For GaAgSO (P3m1), the pressure is sought at which the density comes to 6.144 g/cm³, with a tolerance of 0.030 g/cm³. Each run is a PBEsol calculation in VASP. Calculations are available only at 0, 2.5, 5 and 7.5 GPa.

At 0 GPa, the starting point, the value is 5.761 g/cm³. It is known that pressure raises the density. Given a result that is too low, the search continued with 5 GPa, which gave 6.080 g/cm³. Moving further in the same direction, to 7.5 GPa, gives 6.223 g/cm³. The search ends without a suitable setting. The target 6.144 g/cm³ lies between the results for the neighbouring settings 5 GPa and 7.5 GPa, but neither falls within the tolerance. The closest is 5 GPa, with 6.080 g/cm³, and a straight line between the two results reaches the target at about 6.1 GPa.

Every run mentioned above appears in the following table, ordered as the runs were carried out.

```
pressure (GPa),density (g/cm³)
0,5.761
5,6.080
7.5,6.223
```